I want to find which of the 10 crystals of space group P-3m1 reaches a band gap of 4.5 eV, within 0.1 eV. To answer this I calculate one candidate at a time with HSE06+D3(BJ) in VASP. Structural relaxation was done separately, with r2SCAN+D3(BJ), before the calculations reported here. The table below gives the known mean atomic mass of each candidate.

<table>
<tr><th>candidate</th><th>mean atomic mass (u)</th></tr>
<tr><td>Ga2TeSe</td><td>86.5</td></tr>
<tr><td>BeS</td><td>20.5</td></tr>
<tr><td>Pt2SeS3</td><td>94.2</td></tr>
<tr><td>GeSn3Se8</td><td>88.4</td></tr>
<tr><td>HfSnS4</td><td>70.9</td></tr>
<tr><td>In2TeSe</td><td>109.1</td></tr>
<tr><td>TaPtSe4</td><td>115.3</td></tr>
<tr><td>TaMoS4</td><td>67.5</td></tr>
<tr><td>ZrSi3S8</td><td>36.0</td></tr>
<tr><td>Al2TeSe</td><td>65.1</td></tr>
</table>

Earlier results for crystals of space group P-3m1 show that those with a higher mean atomic mass mostly have a smaller band gap. This relation guides the choice among the candidates.

1. I began with Al2TeSe. Its band gap comes out as 1.6 eV.
2. That is too low, so the next candidate should have a lower mean atomic mass. I chose BeS, whose mean atomic mass is 20.5 u. It gives 4.5 eV.

The result meets the target value 4.5 eV, so this is the crystal I was looking for.